The question for NiPt5Si2Ge2 (Cm) is at which biaxial strain in the (001) plane its density reaches 13.54 g/cm³, within 0.02 g/cm³. I am answering it with SevenNet-l3i5 calculations in SevenNet. My runs are restricted to -3, -2, -1 and 0 %.

I started at -1 %, which gives 13.43 g/cm³.

The value so far was too low. Since stretching a crystal usually lowers its density, I moved to -2 %, on the side this points to, and obtained 13.54 g/cm³.

That is close enough to the target of 13.54 g/cm³, and the search ends here.